For PbS (rock salt), the task is to find the share of Pb replaced by Cd at which the volume per atom comes to 25.103 Å³, give or take 0.300 Å³. The runs were done with PBEsol in the unnamed code. Since the calculations can only be done at 0, 25, 50, 75 and 100 %, the question really comes down to which of these settings gets closest.

Starting at 50 %, the value is 22.736 Å³. Too low so far. To see which way the value moves, a second run was made at 25 %, with the result 24.269 Å³. A linear estimate from the last two runs suggests 11 %. I ran the nearest available setting, 0 %, and got 25.715 Å³. Between 0 % and 25 % there is no setting left to try, and neither result is within the tolerance of the target. The target, 25.103 Å³, lies between them. The nearest result is that of 0 %, 25.715 Å³, and a linear interpolation puts the crossing at about 11 %.